# Finding the biaxial strain in the (001) plane that gives Ta2NbAsO10 (Amm2) a chosen minimum direct gap

This section describes a search for the biaxial strain in the (001) plane that brings the minimum direct gap of Ta2NbAsO10 (Amm2) to 5.3 eV, within a tolerance of 0.1 eV. All runs used HSE06@PBE in GPAW. All structures were taken from an earlier relaxation with PBE. Runs could be performed only at -1.5, 0, +1.5 and +3 %.

Starting at 0 %, we obtain 5.1 eV. This is too low, and a single run does not show in which direction to move, so a second run was made at +3 %. It gives 4.5 eV. A straight line through the last two runs reaches the target at about −1.0 %. The nearest available setting is −1.5 %, which gives 5.3 eV. This is within the tolerance, so the search is complete.